For WSeS (Cm), the share of W replaced by Nb is sought that yields a volume per atom of 19.68 Å³, with a tolerance of 0.07 Å³. Answers are obtained from PBE+D3(BJ) calculations carried out with VASP. Runs could be performed exclusively at 0, 25, 50, 75 and 100 %, and no intermediate settings were considered.

A first calculation is made at 50 %, giving 19.27 Å³. The first value is below the target, and a single point cannot show the trend. A run at 75 % therefore follows, giving 19.65 Å³. With this result inside the tolerance, the search is complete after two runs in total.